## The biaxial strain in its plane at which Ga2In4Se5S (single layer) reaches a set film height

This section looks for the biaxial strain in its plane that gives Ga2In4Se5S (single layer) a film height of 5.376 Å, within 0.005 Å. All runs use PBEsol in VASP. Calculations are available only at -1.5, -0.75, 0, +0.75 and +1.5 %.

At 0 %, the first run gives 5.337 Å. The result is too low. A single run cannot show the direction. The next run is at -0.75 %, and it gives 5.362 Å. A linear estimate gives about -1.17 %. The run is made at -1.5 %, as close as the settings allow. The result is 5.386 Å. -1.5 % and -0.75 % are neighbouring settings. The target of 5.376 Å lies between their results. Neither result is within the tolerance. The closer one is -1.5 %, with 5.386 Å. A straight line between the two results reaches the target at about -1.19 %.